Target: a basal-plane thermal expansion coefficient at 300 K of 8.58 ×10⁻⁶/K, within 0.50 ×10⁻⁶/K, among 10 crystals of space group R-3m. Each candidate is calculated with PBEsol in VASP, one after the other.

Values of the shear modulus, known from earlier calculations, are available for every candidate:

| candidate | shear modulus (GPa) |
|---|---|
| LiBiSe2 | 24.9 |
| YScIn2N4 | 96.7 |
| RbScS2 | 32.3 |
| KYO2 | 54.0 |
| RbLaS2 | 23.1 |
| RbYS2 | 28.8 |
| NaYS2 | 31.8 |
| Li3Al2 | 36.2 |
| ZrHfN2 | 165.9 |
| Ca2AsI | 21.1 |

Earlier results for crystals of space group R-3m show that those with a higher shear modulus mostly have a smaller basal-plane thermal expansion coefficient at 300 K. The search uses this to choose the next candidate.

The search starts with Li3Al2, which gives 20.84 ×10⁻⁶/K.

With the value too high, YScIn2N4 follows, with a higher shear modulus of 96.7 GPa. It yields 9.25 ×10⁻⁶/K.

Since the value is above the target, a crystal with a higher shear modulus is chosen next. This is ZrHfN2, at 165.9 GPa, and it gives 6.24 ×10⁻⁶/K.

Result of the search: no match. Over three runs, the computed values together with the search rule have placed the expected shear modulus between 96.7 GPa and 165.9 GPa, and no untried candidate is in that range. The closest value obtained is 9.25 ×10⁻⁶/K for YScIn2N4.